A screen of crystals of the CsCl type that contain ruthenium for a chosen lattice parameter a

Among 10 crystals of the CsCl type that contain ruthenium, we look for a lattice parameter a of 3.1573 Å. A deviation of up to 0.0100 Å is accepted. Candidates are calculated one by one with PET-OMat-S, using UPET. The mean atomic mass is already known for each candidate. The table lists it.

```
candidate  mean atomic mass (u)
RuMo                       98.5
AlRu                       64.0
LuRu                      138.0
NbRu                       97.0
NiRu                       79.9
ZrRu                       96.1
MnRu                       78.0
CuRu                       82.3
GaRu                       85.4
RuSi                       64.6
```

For crystals of the CsCl type that contain ruthenium, a higher mean atomic mass mostly means a larger lattice parameter a. We use this to choose the next candidate.

The search begins with GaRu, which gives 3.0311 Å. Since the result is too low, we choose a crystal with a higher mean atomic mass. This is RuMo, at 98.5 u. Its result is 3.1107 Å. This is too low. So the next crystal should have a higher mean atomic mass. We take LuRu, with mean atomic mass 138.0 u. It gives 3.3293 Å. Result: no match. By the search rule and the data so far, the mean atomic mass should lie between 98.5 u and 138.0 u. The remaining candidates all fall outside this range. Closest result: RuMo, with 3.1107 Å.